Goal: a basal-plane phonon-limited electron mobility at 300 K of 148 cm²/(V s), within 30 cm²/(V s), among 16 crystals of space group P3m1. Method: PBEsol in Quantum ESPRESSO 7.5, applied to one candidate after another. For the mobility, the bands were fitted to HSE06 in VASP, and the electron–phonon couplings come from a GGA in Quantum ESPRESSO.

The following table lists the effective electron mass of the candidates. All values come from earlier calculations.

```
candidate  electron mass (mₑ)
ScGaInN3                 0.37
ScAl2N3                  1.04
Sc2AlN3                  1.50
AlBSbP                   0.27
ZnBeTeSe                 0.15
YScAlN3                  0.32
AlB2PN2                  0.40
Al2GaN3                  0.28
YScN2                    0.69
B3SbAs2                  0.30
ZnSiN2                   0.24
MgBeSe2                  0.21
BaAlSiH                  0.27
GaAlP2                   0.28
Zn2SeS                   0.13
MgZn2O3                  0.21
```

Earlier results for crystals of space group P3m1 show a trend. Those with a larger effective electron mass mostly have a lower basal-plane phonon-limited electron mobility at 300 K. We use this to guide the choice.

First candidate: YScN2, with a basal-plane phonon-limited electron mobility at 300 K of 66 cm²/(V s). Too low. The next choice is AlB2PN2, whose effective electron mass is smaller, at 0.40 mₑ. Its result is 136 cm²/(V s). This is the crystal we were looking for. Its result matches the target, 148 cm²/(V s).